We searched for the share of Ni replaced by Co that brings the lattice parameter c of InFeNi6 (P4/mmm) to 7.1163 Å within 0.0020 Å, using PBEsol in VASP. The possible settings are 0, 4.17, 8.33 and 16.67 %, and no others.

At 8.33 %, the starting value is 7.1268 Å.

The value is too high. With only one point, the direction is unclear, so we try 0 %, which gives 7.1152 Å.

That is within tolerance, so no further run is needed. The search took two runs.